### A crystal with a given density among crystals that contain lithium

Among 12 crystals that contain lithium, we look for one with a density of 2.55 g/cm³, to within 0.09 g/cm³. Candidates are calculated one after another with PBE+D3(BJ) in VASP 6.6.1. For all candidates, the mean atomic mass is known in advance:

```
candidate            mean atomic mass (u)
Li3As (P6_3/mmc)                    23.94
Li3HS (Pm-3m)                       10.78
Li2S (antifluorite)                 15.31
LiP2 (Cmce)                         22.96
LiO (P6_3/mmc)                      11.47
Li2SnF3 (P3m1)                      31.60
Li4S5 (P3m1)                        20.90
LiY3 (Fm-3m)                        68.41
Li3TeH (Pm-3m)                      29.89
Li2O (antifluorite)                  9.96
LiCl (wurtzite)                     21.20
LiC (Immm)                           9.48
```

Guide for the search: in earlier results for crystals that contain lithium, a higher mean atomic mass mostly came with a higher density.

The first candidate is LiC, with a density of 1.43 g/cm³. This is too low, so the next candidate has a higher mean atomic mass: Li3TeH, at 29.89 u. It gives 3.68 g/cm³. Joining the last two results by a straight line gives a mean atomic mass of about 19.64 u. Among those left, Li4S5, at 20.90 u, is nearest. Its result is 2.20 g/cm³. A straight line through the last two results puts the target at a mean atomic mass of about 23.03 u. Of the remaining candidates, LiP2 comes nearest, at 22.96 u, and gives 2.54 g/cm³. Its value matches the target of 2.55 g/cm³ within the tolerance, so this is the crystal we were looking for.